The workflow calculates the band gap of 10 crystals of three elements, one at a time. It stops when a result lies within 0.04 eV of 0.92 eV. The calculations use PBE in CP2K. Structure relaxation was done in a separate step with PBEsol.

The mean atomic mass of every candidate is already known and is listed below.

```
candidate  structure  mean atomic mass (u)
TaNb5N10          Cm                    49
ScAlN2          Pmmn                    25
ZnRh2O4       spinel                    48
CoPtW6        P4/mmm                   170
W2Se3O3         Cmm2                    82
Ta5WN6            Cm                    98
Fe2PdPt         Pmmm                   103
Si7GeSn4          Pm                    62
SiPb2N4         Imma                    71
Mg6ZnS7         R-3m                    31
```

Earlier results cover crystals of three elements. They show that a higher mean atomic mass mostly comes with a smaller band gap. The workflow uses this to pick candidates.

1. Mg6ZnS7 is calculated first. It gives 1.90 eV.
2. The value exceeds the target. A crystal with a higher mean atomic mass is chosen next: Ta5WN6, at 98 u. It gives 0.00 eV.
3. The linear estimate through the last two points is a mean atomic mass of about 66 u. No remaining candidate matches it exactly. Si7GeSn4 is nearest, at 62 u, and gives 0.27 eV.
4. This result is too low. The next candidate therefore has a lower mean atomic mass. It is ZnRh2O4, with a mean atomic mass of 48 u. Its result is 0.91 eV.

This crystal is the one that was looked for. The search ends here.